The share of In replaced by Al that gives In2TeSe (single layer) a chosen mean nearest-neighbour distance

At which share of In replaced by Al does the mean nearest-neighbour distance of In2TeSe (single layer) come to 2.6506 Å, within 0.0090 Å? Calculations with PBEsol in GPAW 26.7.0 answer this. Runs are possible at 0, 16.7, 50, 83.3 and 100 % only.

The initial setting is 0 %, and the result is 2.6981 Å. The first result, from a setting at the end of the range, lies above the target. The remaining settings all lie on one side, and the search picks 50 % from them. This run returns 2.5633 Å. A straight line through the last two runs reaches the target at about 18 %. The nearest available setting is 16.7 %, and it gives 2.6483 Å. This lies within the tolerance, so the search stops here.

The table below lists every run described above, in the order of execution.

\begin{tabular}{lr}
\hline
share replaced (\%) & mean nearest-neighbour distance (Å) \\
\hline
0 & 2.6981 \\
50 & 2.5633 \\
16.7 & 2.6483 \\
\hline
\end{tabular}